Finding the crystal among crystals that contain arsenic with the wanted band gap

Which of these 8 crystals that contain arsenic has a band gap of 1.761 eV, within 0.070 eV? We calculate the band gap one candidate at a time with TPSS in VASP 6.6.1. For the geometry, we relied on structures relaxed earlier with PBE.

Here is the mean atomic mass of each candidate, which we already know:

```
candidate  structure  mean atomic mass (u)
In4As3P         P3m1                  89.4
TaNbAsP         Imm2                  94.9
Ga4As3P         P3m1                  66.8
In4SbAs2P        R3m                  95.2
PbSbAsO6        P312                  55.5
Al4As3P         P3m1                  45.5
Al5SbAs3P       Imm2                  51.2
Al2GaAs2P       Imm2                  50.8
```

Earlier results for crystals that contain arsenic show that those with a higher mean atomic mass mostly have a smaller band gap. We use this to guide the choice.

1. The first candidate is In4SbAs2P, and it gives 0.000 eV.
2. That is too low, so we moved to a crystal with a lower mean atomic mass: Al5SbAs3P, at 51.2 u. It gives 1.192 eV.
3. Since we fell short, the next candidate is Al4As3P, whose mean atomic mass is lower at 45.5 u. It comes out at 1.798 eV.

With that, we have found the crystal we wanted, and no further candidates need checking.